**Picking one of the crystals that contain germanium by its density**

Goal: a density of 4.603 g/cm³, within 0.200 g/cm³, among 12 crystals that contain germanium. Method: PET-OMAD-S in UPET 0.3.1, applied to one candidate after another.

We already know the mean atomic mass of every candidate. It is listed below:

| candidate | structure | mean atomic mass (u) |
|---|---|---|
| GePb3Te4 | R3m | 150.58 |
| Si4GeC | C222_1 | 32.83 |
| HfTiGe2 | Pmn2_1 | 92.90 |
| LaScSi2Ge2 | P2 | 64.22 |
| GeSb | NiAs type | 97.19 |
| GeSn2S3 | P-3m1 | 67.70 |
| Hf3Ge2 | P4/mbm | 136.15 |
| SiGe2SnN4 | I-4 | 43.51 |
| GeSe | rock salt | 75.80 |
| KNaAl2Ge2 | P4mm | 43.55 |
| Si3Ge | P-3m1 | 39.22 |
| InGeSbS4 | I-4m2 | 62.49 |

Earlier results on crystals that contain germanium help here. Where the mean atomic mass is higher, the density is mostly higher. The next candidate is chosen on this basis. The first candidate is GePb3Te4. Its density comes out as 7.704 g/cm³. The last result is too high. So the next candidate has a lower mean atomic mass: GeSb, at 97.19 u. It gives 6.791 g/cm³. Above the target, so we move to a lower mean atomic mass. LaScSi2Ge2 (64.22 u) yields 5.291 g/cm³. Linear estimate from the last two results: mean atomic mass about 49.10 u. Closest remaining candidate KNaAl2Ge2 (43.55 u) gives 3.083 g/cm³. The linear estimate from the last two results is a mean atomic mass of about 57.78 u. Among the remaining candidates, InGeSbS4 is nearest, with 62.49 u. The result is 4.809 g/cm³. The search ends here without a match. From the results so far and the rule that guided the search, the wanted crystal should have a mean atomic mass between 43.55 u and 62.49 u. None of the untried candidates has a mean atomic mass in that range. The closest result was that of InGeSbS4, at 4.809 g/cm³.